**Screening of point defects in crystals that contain tellurium for a target value of change in volume per atom**

Among 9 point defects in crystals that contain tellurium, a crystal with a change in volume per atom of 2.57 % ± 0.10 % is sought. Candidates are calculated one after another using VASP 6.6.1 at the r2SCAN+D4 level.

Values of distance to the site's neighbours from earlier calculations are given for all candidates in the following table.

\begin{tabular}{lrrr}
\hline
candidate & crystal structure & defect & mean distance to neighbours (Å) \\
\hline
Hg2TeS & R3m & I-doped, cell of 28 atoms & 3.095 \\
Bi2Sb2Te5Se & Cm & S-doped, cell of 30 atoms & 2.750 \\
Ga4Te2SeS & P3m1 & Sb-doped, cell of 32 atoms & 2.613 \\
Cd4Te3Se & Amm2 & 25\% Ga & 2.728 \\
Bi2Te2Se & P2/m & 25\% I & 3.397 \\
BiSbTe2Se & R3m & 25\% As & 2.989 \\
Ga2TeS & P-6m2 & 25\% Zn, +1.5\% biaxial strain in the (0001) plane & 2.536 \\
Sb2Te3 & R-3m & 8.33\% Bi, +3\% biaxial strain in the (0001) plane & 3.083 \\
InCuTe2 & I-42d & 25\% Bi & 2.755 \\
\hline
\end{tabular}

The choice of candidates is guided by earlier results for point defects in crystals that contain tellurium, in which a larger distance to the site's neighbours mostly goes with a larger change in volume per atom.

A first calculation for Ga2TeS with 25% Zn gave a change in volume per atom of −1.37 %. As the last result is too low, I-doped Hg2TeS, with a larger distance to the site's neighbours (3.095 Å), was calculated next and gave 1.29 %. A straight line through the last two results put the target at a distance to the site's neighbours of about 3.364 Å. Of the remaining candidates, Bi2Te2Se with 25% I came nearest (3.397 Å) and gave 2.52 %. The search concludes with Bi2Te2Se with 25% I, for which 2.52 % is obtained, within tolerance of the target.